SrCdF4 (R-3m): locating a target density as a function of pressure

The pressure required for the density of SrCdF4 (R-3m) to reach 5.09 g/cm³, within a tolerance of 0.05 g/cm³, is located by a series of MACE-MPA-0 runs in MACE. Calculations were restricted to 0, 4, 8 and 12 GPa.

The first run, at 0 GPa, gives 4.98 g/cm³. Because pressure raises the density and the current value was too low, 8 GPa was chosen for the next run, giving 5.42 g/cm³. The results at 0 GPa and 8 GPa lie on either side of the target, so 4 GPa is chosen next. It yields 5.22 g/cm³. No setting meets the tolerance. The neighbouring settings 0 GPa and 4 GPa give results either side of the target of 5.09 g/cm³, but neither lies close enough. The nearer is 0 GPa, with 4.98 g/cm³, and a straight line between the two results reaches 5.09 g/cm³ at about 1.8 GPa.